This section describes a search for the pressure that brings the mean nearest-neighbour distance of ScB2 (P6/mmm) to 2.0304 Å, within a tolerance of 0.0010 Å. All runs used PBE in GPAW. Only the settings 0, 1.5, 3 and 6 GPa are accessible in these calculations.

The first run, at 0 GPa, gives 2.0503 Å. Our value is too high. We know that pressure usually brings the atoms closer together, so the next setting to try is 1.5 GPa, and it yields 2.0452 Å.

The linear estimate based on the last two runs is about 5.9 GPa. At 6 GPa, the nearest setting available, the result is 2.0310 Å. This is within the tolerance, so the search is complete.

Each run mentioned in the text appears in the table below, arranged in the order of calculation.

```
pressure (GPa)  mean nearest-neighbour distance (Å)
0                                            2.0503
1.5                                          2.0452
6                                            2.0310
```